The aim was to find the biaxial strain in the (001) plane at which the density of states near the Fermi level of HfTi2WSi4 (Pm) reached 0.507 states/eV per atom, within 0.005 states/eV per atom. This was determined by calculations with LDA in SIESTA 5.4.2. Before these calculations, all structures had been relaxed using PBEsol. At no setting other than -3, -1.5, 0, +1.5 and +3 % was a run possible.

Starting at 0 %, the calculation returned 0.535 states/eV per atom. Because the value was too high and the direction of change was not yet known, +1.5 % was tried next, with a result of 0.582 states/eV per atom.

A linear estimate from the last two runs gave about -0.9 %, and the calculation was therefore made at -1.5 %, the nearest setting, yielding 0.507 states/eV per atom. The target of 0.507 states/eV per atom was thereby met within the tolerance, and the search ended after three runs.